Finding the biaxial strain in the (001) plane that gives Ga3Pd7 (C2/m) the wanted volume per atom

I want to know at which biaxial strain in the (001) plane the volume per atom of Ga3Pd7 (C2/m) comes to 14.58 Å³, within 0.02 Å³. To find out, I run r2SCAN calculations in the unnamed code. The settings at which I am able to carry out runs are -3, -2, -1 and 0 %.

The first run, at -2 %, gives 14.44 Å³. My result is too low at this point. Since stretching a crystal usually gives it more volume, the next setting should be 0 %. It gives 14.65 Å³. If I draw a straight line through the last two results, it meets the target near -0.7 %. I run the closest available setting, -1 %, and obtain 14.54 Å³. The search ends without a match. -1 % and 0 % are neighbouring settings whose results bracket 14.58 Å³, yet both miss the tolerance. I report -1 % as the closest, at 14.54 Å³, and a linear interpolation puts the target near -0.6 %.